Finding the biaxial strain in the (100) plane at which Cd8Te6SeS (Pmm2) reaches a target in-plane stress

The aim of this numerical experiment is to find the biaxial strain in the (100) plane at which the in-plane stress of Cd8Te6SeS (Pmm2) reaches 0.61 GPa, within 0.07 GPa, using PBE calculations in GPAW. The setup permits computations at -1, -0.5, +0.5 and +1 %, and no further settings are included in the series.

We begin at +0.5 %, where the calculation yields 0.33 GPa. As the current result is too low and more stretching needs more tensile stress, the search continues on the side this indicates, with +1 %. That run gives 0.65 GPa. The result therefore agrees with the target of 0.61 GPa within the tolerance, and no further runs are needed.